Search over strain along [010] under uniaxial stress for a set volume per atom of AlBSbN (Cm)

Target: a volume per atom of 15.662 Å³ for AlBSbN (Cm), within 0.007 Å³. To get there, the strain along [010] under uniaxial stress is changed and each run is calculated in VASP with r2SCAN. Calculations are limited to -2.25, -1.5, -0.75 and 0 %.

At 0 % the result is 15.799 Å³. So far the value is too high. Known from physics: stretching a crystal usually gives it more volume. Next run uses -1.5 % and gives 15.683 Å³. Not yet at the target, though the trend is right. At -2.25 % the result is 15.662 Å³. This meets the target of 15.662 Å³. Search ends.